Effect of strain along [001] under uniaxial stress on the uniaxial stress of Ag3Sb (Pmm2)

This section determines, by r2SCAN+rVV10 calculations in VASP, the strain along [001] under uniaxial stress for which the uniaxial stress of Ag3Sb (Pmm2) is 0.943 GPa, within 0.090 GPa. Runs are restricted to the settings -2, -1, +1 and +2 %.

Starting at -1 %, the calculation gives -0.442 GPa. At this stage the result was too low. It is known that more stretching needs more tensile stress. Accordingly, the search moved to +1 %, where the calculated value was 0.427 GPa. Drawing a straight line through the two latest results gives about +2.2 % for the target. The run is made at +2 %, the nearest available setting, and yields 0.897 GPa. This result lies within the tolerance, and the search ended.